Here's the question: at which biaxial strain in the (0001) plane does the mean nearest-neighbour distance of YAlO3 (R-3c) reach 1.964 Å, to within 0.001 Å? We answer it with PBEsol calculations in VASP. Before guessing, remember that the setting can only be -0.5, 0, +0.5 and +1 %, because those are the runs we are able to do.

The first run, at 0 %, gives 1.956 Å. With the value too low, and given that stretching a crystal usually moves its atoms apart, the next setting to try is +1 %. It gives 1.968 Å.

A straight line through the last two runs hits the target at about +0.67 %. The nearest available setting is +0.5 %, and there we get 1.962 Å. Here the target, 1.964 Å, is bracketed by +0.5 % and +1 %, and there is nothing available in between. Neither result is close enough. +0.5 % comes nearest, at 1.962 Å. Interpolating linearly, the target would sit at roughly +0.67 %.